Which biaxial strain in the (001) plane gives ZnAl2P2I2 (C2) a volume per atom of 30.2 Å³, within 0.1 Å³? Runs with MACE-MPA-0 in MACE 0.3.16 settle this. Only -2, -1, 0, +1 and +2 % may be used as settings for the runs.

At −1 % the result is 29.3 Å³. The current result is too low. Given that stretching a crystal usually gives it more volume, 0 % is the sensible next choice, and it yields 29.6 Å³. A linear estimate from the last two runs puts the target near +2.0 %. We take the closest setting, +2 %, and obtain 30.2 Å³. This meets the target: at +2 % the value is 30.2 Å³, against 30.2 Å³, after three runs.